### Finding the biaxial strain in the (010) plane at which InAlSb2 (Cm) reaches a target mean nearest-neighbour distance

Here the biaxial strain in the (010) plane is varied until the mean nearest-neighbour distance of InAlSb2 (Cm) comes to 2.686 Å, allowing 0.002 Å either way. Each run is a PBEsol calculation in VASP. Runs can be set up at -1.5, -0.75, 0, +0.75 and +1.5 %, but not at any setting other than these.

The first calculation is at 0 % and yields 2.706 Å.

Here it helps to recall that stretching a crystal usually moves its atoms apart. The value is currently too high, so the next run uses -0.75 % and gives 2.696 Å.

Drawing a straight line through the last two points puts the target near -1.50 %. I used -1.5 %, the closest available setting, and got 2.686 Å.

That falls within the tolerance around the target, which ends the search.